## Target band gap: a search over crystals with the zinc-blende structure

Which of 13 crystals with the zinc-blende structure has a band gap of 1.290 eV, within 0.050 eV? The band gap is calculated one candidate at a time with PBE in CP2K. All structures had first been relaxed using PBEsol.

The candidates and their known mean atomic mass are listed here.

```
candidate  mean atomic mass (u)
SiGe                         50
BP                           21
MoC                          54
InN                          64
GaAs                         72
CdTe                        120
AlP                          29
InBi                        162
BAs                          43
ScTe                         86
ZnO                          41
PdSi                         67
HgSe                        140
```

For crystals with the zinc-blende structure, a higher mean atomic mass mostly goes with a smaller band gap. The choice of candidate follows this.

The first candidate is ZnO. Its band gap comes out at 0.687 eV. Too low. Next is BP, whose mean atomic mass is lower at 21 u. The result is 1.264 eV. That is within the tolerance, so this crystal is the one sought. The search took two runs.